### Searching crystals that contain silicon for a target mean nearest-neighbour distance

Which of 10 crystals that contain silicon has a mean nearest-neighbour distance of 2.54 Å, within 0.03 Å? Candidates are calculated one at a time with PBE in VASP 6.6.1. For guidance, the table gives the known mean atomic mass of every candidate.

```json
[
  {"candidate": "SiGeSn2S8", "structure": "C2", "mean atomic mass (u)": 49.6},
  {"candidate": "CaLi2SiO4", "structure": "I-42m", "mean atomic mass (u)": 18.3},
  {"candidate": "TiSiGe", "structure": "P2", "mean atomic mass (u)": 49.5},
  {"candidate": "Ta2SiGe", "structure": "Immm", "mean atomic mass (u)": 115.7},
  {"candidate": "HfTi3Si4", "structure": "Pmmm", "mean atomic mass (u)": 54.3},
  {"candidate": "Zn3SiO5", "structure": "P4/nmm", "mean atomic mass (u)": 33.8},
  {"candidate": "CoIr2RuSi8", "structure": "P2/m", "mean atomic mass (u)": 64.1},
  {"candidate": "Co2SiSn", "structure": "Imm2", "mean atomic mass (u)": 66.2},
  {"candidate": "YAlCo3Si", "structure": "P6/mmm", "mean atomic mass (u)": 53.5},
  {"candidate": "SrGaSi", "structure": "Pmma", "mean atomic mass (u)": 61.8}
]
```

Earlier results for crystals that contain silicon show that those with a higher mean atomic mass mostly have a larger mean nearest-neighbour distance. This guides the choice among the candidates. The search starts with Zn3SiO5, whose mean nearest-neighbour distance comes out at 1.81 Å. Since this falls short, a candidate with a higher mean atomic mass is chosen: Ta2SiGe (115.7 u), which returns 2.60 Å. Above target, so the next pick is Co2SiSn, whose mean atomic mass, 66.2 u, is lower. Result: 2.41 Å. All three runs are done, and the search stops without a crystal that meets the target of 2.54 Å. By the rule we followed and the values in hand, the mean atomic mass should lie between 66.2 u and 115.7 u. Among the candidates not yet tried, none lies there. Best so far: Ta2SiGe, with 2.60 Å.